The task is to find, among 12 crystals of three elements, a crystal whose band gap is 8.484 eV within 0.200 eV. Each candidate is calculated in turn with r2SCAN0, using the unnamed plane-wave code. Table: mean nearest-neighbour distance for each candidate, taken from earlier calculations.

```
candidate              mean nearest-neighbour distance (Å)
Ca3Nb2O8 (C2/m)                                      1.932
HfSiO4 (I4_1/amd)                                    1.696
YVO4 (I4_1/a)                                        1.810
TiSnO4 (I4_1md)                                      1.957
Ca3V2O8 (C2/m)                                       1.824
Cs2Sn2O3 (R-3m)                                      2.369
GaAgSe2 (P-4m2)                                      2.476
TiPdGe (half-Heusler)                                2.544
Cs2Pb2O3 (R-3m)                                      2.450
Cs2Ge2O3 (R-3m)                                      2.230
LiAlSe2 (I-42d)                                      2.426
TiPtGe (half-Heusler)                                2.558
```

Guide for the search: in earlier results for crystals of three elements, a larger mean nearest-neighbour distance mostly came with a smaller band gap.

Starting with TiPtGe, the band gap comes out as 2.472 eV.

Too low, so we move to a smaller mean nearest-neighbour distance. For HfSiO4, with 1.696 Å, the result is 8.495 eV.

Its value matches the target of 8.484 eV within the tolerance, so this is the crystal we were looking for.